### Finding the pressure at which SrSiSb (R3) reaches a target volume per atom

Question: at which pressure does the volume per atom of SrSiSb (R3) reach 28.987 Å³, within 0.050 Å³? Calculations with PET-MAD-S 1.6 in UPET answer it. Runs are possible only at 0, 0.5, 1 and 1.5 GPa.

A run at 0 GPa opens the search with 29.965 Å³. With the value too high, the search turns to 1 GPa, because pressure lowers the volume per atom. The run gives 29.303 Å³.

The linear estimate from the last two runs is about 1.48 GPa. We run at 1.5 GPa, the closest available setting, and get 29.000 Å³. That is within the tolerance. The search ends after three runs.

The table below lists all runs in the order in which they were made.

```json
[
  {"pressure (GPa)": 0, "volume per atom (Å³)": 29.965},
  {"pressure (GPa)": 1, "volume per atom (Å³)": 29.303},
  {"pressure (GPa)": 1.5, "volume per atom (Å³)": 29.000}
]
```